Question for this entry: at which strain along [100] under uniaxial stress does the band gap of LiGaO2 (P4/mmm) come to 1.93 eV (within 0.01 eV)? I answer it with LAK runs in VASP 6.6.1. My runs have to be done at one of -3.6, -2.4, -1.2 and 0 %.

Starting at -1.2 %, I get 1.90 eV. The value is below the target. To find out which way to move, I ran -3.6 %, which gives 1.83 eV. By a straight line through the last two results, the target lies at about -0.2 %. I ran the nearest setting, 0 %, and got 1.93 eV. This is within tolerance, so the search ends after three runs.